The task is to find the strain along [1-100] under uniaxial stress that brings the volume per atom of BN (P6_3/mmc) to 9.320 Å³, within 0.010 Å³. Each run is a calculation with GFN1-xTB in tblite. Only the settings 0, +1.2, +2.4 and +3.6 % are available for the calculations.

The first run is at +1.2 %. It gives 9.385 Å³. The value so far is too high. We know that stretching a crystal usually gives it more volume. This tells us which side to search. The next setting is 0 %, and it gives 9.314 Å³. This lies within the tolerance, so we are done. A finer estimate by interpolation puts exactly 9.320 Å³ at about +0.10 %.